# Screening crystals that contain scandium by band gap

Which of 11 crystals that contain scandium has a band gap of 3.1 eV, within 0.1 eV? Each candidate is calculated in turn. The calculations use PBE in FLEUR. The structures used here come from an earlier relaxation with PBEsol. For all candidates, the mean atomic mass is known in advance. The values follow.

| candidate | mean atomic mass (u) |
|---|---|
| ScZrIr4 (F-43m) | 150.8 |
| Li2ScInO4 (I-4m2) | 29.7 |
| ScTaPd6 (P4/mmm) | 108.1 |
| Sc2AlIn5 (I4/mmm) | 86.4 |
| Y3Sc2GaN6 (P3m1) | 42.5 |
| Sc2GaN3 (P-3m1) | 33.6 |
| LuYSc2O6 (P4/mmm) | 45.0 |
| Y2ScGaN4 (P2/m) | 43.6 |
| YScInN3 (Cmcm) | 48.5 |
| Rb2KScF6 (Fm-3m) | 36.9 |
| ScAl5N6 (P3m1) | 22.0 |

Earlier results cover crystals that contain scandium. In them, a smaller band gap usually accompanies a higher mean atomic mass. That trend guides which candidate comes next. The search starts with ScTaPd6. The result is 0.0 eV. The result is below the target. So a crystal with a lower mean atomic mass comes next: LuYSc2O6, at 45.0 u. It yields 2.5 eV. Linear estimate: the target lies at a mean atomic mass of about 29.9 u. Among those left, Li2ScInO4 is closest, with 29.7 u. It gives 3.1 eV. That is the crystal looked for. No further candidates are needed.